Finding the pressure that gives Mn2PCl (R-3m) a wanted lattice parameter a

At which pressure does Mn2PCl (R-3m) have a lattice parameter a of 3.61 Å, within 0.01 Å? We answer this question with PBE calculations in VASP 6.6.1. We can only run the calculations at 0, 1.5, 3, 4.5 and 6 GPa.

The first run, at 1.5 GPa, gives 3.67 Å. The current value is too high, and pressure usually shortens the lattice parameters. The next setting is therefore 3 GPa. It returns 3.64 Å. We fit a straight line to the last two runs and find the target at roughly 4.5 GPa. Running at 4.5 GPa, the nearest available setting, gives 3.61 Å. This meets the target of 3.61 Å within the tolerance, and the search finishes after three runs.

Here are all the runs described above, listed from first to last:

```
pressure (GPa)  a (Å)
1.5              3.67
3                3.64
4.5              3.61
```